This section determines, by PBE0@PBE calculations in GPAW, the pressure that brings the band gap of CaSe (rock salt) to 3.556 eV with a tolerance of 0.020 eV. The crystal structures were relaxed beforehand with PBEsol, a different method from the one used for the values here. Calculations can be run only at the following settings: 0, 2, 4 and 6 GPa.

Run one is made at 0 GPa and gives 3.772 eV. The first run was made at one end of the range of settings, and its value came out too high. Only settings on one side of it therefore remain, so 4 GPa was run next, giving 3.563 eV. With this the target of 3.556 eV is met to within tolerance, and no further runs are needed.